The question was what biaxial strain in the (001) plane brings the minimum direct gap of BaSrTi2O6 (P4mm) to 2.248 eV, give or take 0.010 eV. I searched for the answer with rev-vdW-DF2 in Quantum ESPRESSO. I should mention that the geometries were relaxed beforehand with PBEsol. Of all the settings, only -0.8, 0, +0.8 and +1.6 % are open to me for runs.

My first run, at +1.6 %, gave 2.065 eV. The value from my first run was too low, and that run had used the last setting available in that direction. That left one side only, so I tried 0 % and got 2.248 eV. That falls within the tolerance, so I did not need further runs. It took two runs in all.